We look for the strain along [1-100] under uniaxial stress at which the mean nearest-neighbour distance of Al2Ga5As5P2 (R3m) reaches 2.4443 Å, within 0.0010 Å, and answer this with PBE calculations in VASP. We restrict the search to -1.5, 0, +1.5 and +3 %, since the setup allows runs at these settings only.

The first result is 2.4405 Å, at 0 %.

The last run leaves the value too low. It is known that stretching a crystal usually moves its atoms apart. Accordingly, the next run takes +1.5 %, giving 2.4443 Å. This falls within the tolerance, which completes the search in two runs.